This search determined the biaxial strain in the (0001) plane at which the density of AlMo3C2 (P6_3/mmc) equalled 7.84 g/cm³ within 0.02 g/cm³, using PET-OMAD-S in UPET. Calculations could be carried out only at -2.4, -1.2, 0, +1.2 and +2.4 %.

At -2.4 %, the starting point, the result was 7.94 g/cm³. It was known that stretching a crystal usually lowers its density. As the value was too high, 0 % was chosen next, and it gave 7.75 g/cm³. A straight line through the last two runs reached the target at about -1.1 %. The nearest available setting, -1.2 %, gave 7.85 g/cm³. The target of 7.84 g/cm³ was thereby met within the tolerance, and the search ended after three runs.